Finding the biaxial strain in the (0001) plane at which Ga2TeSe (R3m) reaches a target density

This search targets a density of 5.37 g/cm³ (within 0.01 g/cm³) for Ga2TeSe (R3m) by varying the biaxial strain in the (0001) plane. All runs use SevenNet-0+D3(BJ) in SevenNet. The settings available to me were -2, -1, 0, +1 and +2 %, and I have no results in between.

At +1 %, the first calculation yields 5.28 g/cm³. At this point my result was too low. It is known that stretching a crystal usually lowers its density, so the next setting I chose was 0 %, and it yielded 5.35 g/cm³. The change was in the right direction yet too small. I move further, to −1 %, and obtain 5.42 g/cm³. The search ended without a match. Between the adjacent settings −1 % and 0 %, the result passes through 5.37 g/cm³, but neither run falls within the tolerance. Of the two, 0 % comes closest with 5.35 g/cm³. Interpolating linearly, I estimate that the target corresponds to about −0.3 %.